## Finding the share of Ba replaced by Cs that gives Ba2Ag2BiP (P-6m2) a chosen lattice parameter a

Using PBEsol in the unnamed plane-wave code, we search for the share of Ba replaced by Cs at which the lattice parameter a of Ba2Ag2BiP (P-6m2) comes to 4.678 Å, allowing a deviation of 0.003 Å. We can run the calculation only at 0, 5.56, 12.5 and 25 %.

The first run, at 5.56 %, gives 4.695 Å.
The result lies above the target. Since a single run does not show the direction, we try 12.5 % next and obtain 4.680 Å.
This meets the target 4.678 Å within the tolerance and ends the search after two runs.